We're looking through 10 crystals that contain tin for a maximum zone-centre phonon frequency without LO shift of 239 cm⁻¹, with a tolerance of 30 cm⁻¹. The maximum zone-centre phonon frequency without LO shift of each candidate is calculated with PBEsol in the unnamed code as we go. The table below lists the volume per atom of each candidate, known from earlier calculations.

```
candidate   structure  volume per atom (Å³)
InAg2Sn        P4/mmm                  20.4
SiSn6O8         F-43m                  18.2
In3Sn            C2/m                  25.9
SnO2             C2/m                  14.1
SnC          wurtzite                  15.9
SiGeSnN4           Cm                  10.4
BaTi2SnO6      P4/mmm                  12.2
In2Ni2SnSb      P-4m2                  19.6
Ba2ZrSnO6      P4/mmm                  14.3
Au5Sn             R32                  17.9
```

Here is what guides the choice: among crystals that contain tin, a larger volume per atom mostly goes with a lower maximum zone-centre phonon frequency without LO shift, going by earlier results.

1. The search opens with InAg2Sn, with a maximum zone-centre phonon frequency without LO shift of 139 cm⁻¹.
2. This undershoots. The search turns to In2Ni2SnSb, whose volume per atom is smaller at 19.6 Å³. The result is 191 cm⁻¹.
3. Below the target. Next is SiSn6O8, whose volume per atom is smaller at 18.2 Å³, giving 822 cm⁻¹.

So this is where the search ends up after three runs. From the results so far and the rule we used to steer it, the crystal we want should have a volume per atom between 18.2 Å³ and 19.6 Å³, with 239 cm⁻¹ as the goal. None of the candidates we haven't tried yet falls inside that range. The closest result was for In2Ni2SnSb, at 191 cm⁻¹.